We want to find the biaxial strain in the (001) plane that brings the minimum direct gap of Zr3HfO8 (P-4m2) to 4.63 eV, give or take 0.02 eV, using r2SCAN in VASP. All calculations start from structures relaxed earlier with PBEsol. Runs can be done at 0, +0.75, +1.5 and +2.25 %, but not at any setting in between or beyond.

The first run, at 0 %, gives 4.70 eV. The first run used the setting at one end of the range, and its value came out too high. That leaves only settings on one side, so the next run uses +1.5 %. It gives 4.46 eV. A straight line through the last two runs reaches the target at about +0.44 %. The nearest available setting is +0.75 %, which gives 4.63 eV. This lies within the tolerance, and we stop here after three runs.